# Finding the pressure at which NiPtSi2 (Pmn2_1) reaches a target density

The question for NiPtSi2 (Pmn2_1) is this: at which pressure does its density come to 10.010 g/cm³, within 0.030 g/cm³? Calculations with PBEsol in VASP 6.6.1 will tell us. The calculations, however, can be carried out only at 0, 3, 6, 9 and 12 GPa, so any answer has to come from among these settings.

Starting at 0 GPa, we obtain 9.570 g/cm³. To correct a value that is too low, we use the fact that pressure raises the density. It points to 6 GPa as the next setting, for which we find 9.860 g/cm³. A linear estimate from the last two runs places the target near 9.1 GPa. The nearest setting we can use is 9 GPa, and there the calculation gives 9.995 g/cm³. Since this is within the tolerance of the target, the search ends at this point.